Finding the strain along [11-20] under uniaxial stress that gives Cu3AuSn4 (P-3m1) a wanted transverse strain

The task: find the strain along [11-20] under uniaxial stress at which Cu3AuSn4 (P-3m1) has a transverse strain of 0.40 %, to within 0.04 %. Each run is a PBEsol calculation in SIESTA 5.4.2. Only the settings -1, -0.5, +0.5 and +1 % are available for runs.

The search begins at +1 %, which gives -0.40 %. Because a crystal that is stretched in one direction usually shrinks across it, a value that is too low points to -0.5 %. That run gives 0.20 %. A linear estimate from the last two runs points to about -1.00 %, so we run at -1 %, the closest setting, and get 0.40 %. That is close enough to the target of 0.40 %, and we are done after three runs.